Searching crystals of space group P3m1 for a wanted longitudinal speed of sound

To find a longitudinal speed of sound of 4.6 km/s within 0.1 km/s among 11 crystals of space group P3m1, we calculated the candidates one at a time with PET-OMAD-S in UPET. Earlier calculations have already provided the mean nearest-neighbour distance for all candidates. They are:

\begin{tabular}{lr}
\hline
candidate & mean nearest-neighbour distance (Å) \\
\hline
Si3GeSn2 & 2.484 \\
Si3Ge9Sn4 & 2.484 \\
TaNbWC3 & 2.196 \\
ZrTaWC3 & 2.217 \\
MgCdHgTe3 & 2.802 \\
GaInBSb3 & 2.490 \\
Al2Ga4PN5 & 1.956 \\
Ga3SbAsP & 2.433 \\
VWSi2C4 & 1.909 \\
InBSbN & 1.887 \\
HfTiTaN3 & 2.167 \\
\hline
\end{tabular}

Earlier results for crystals of space group P3m1 show that those with a larger mean nearest-neighbour distance mostly have a lower longitudinal speed of sound. This helps decide which candidate to try next. The search begins with VWSi2C4, at 7.1 km/s. That is too high, so next comes a crystal with a larger mean nearest-neighbour distance: Ga3SbAsP, at 2.433 Å. It gives 4.6 km/s. That matches the target of 4.6 km/s, so the search ends here.